Calculations with MACE-MPA-0 in MACE are used to determine the strain along [0001] under uniaxial stress at which the mean nearest-neighbour distance of SrBi2O6 (P-31m) equals 2.208 Å, within 0.001 Å. Runs can be performed at -3, -1.5, 0, +1.5 and +3 %, and at no other setting.

At 0 %, the first run yields 2.202 Å. It is known that stretching a crystal usually moves its atoms apart. As the value was too low, the search moved to +1.5 %, and the result was 2.204 Å. A linear estimate based on the last two runs points to about +4.5 %, and the nearest available setting, +3 %, yields 2.208 Å. The result agrees with the target of 2.208 Å within the tolerance, so no further runs were made.